Runs with PBEsol in VASP are used to find the pressure that brings the lattice parameter a of Sc2ZrPbO6 (R32) to 5.6156 Å, within 0.0050 Å. Calculations are available only at 0, 4, 8, 12 and 16 GPa.

The first result, at 0 GPa, is 5.6468 Å. 4 GPa comes next and gives 5.6144 Å. It was chosen because the value so far is too high and pressure usually shortens the lattice parameters. This is within the tolerance, so the search ends after two runs.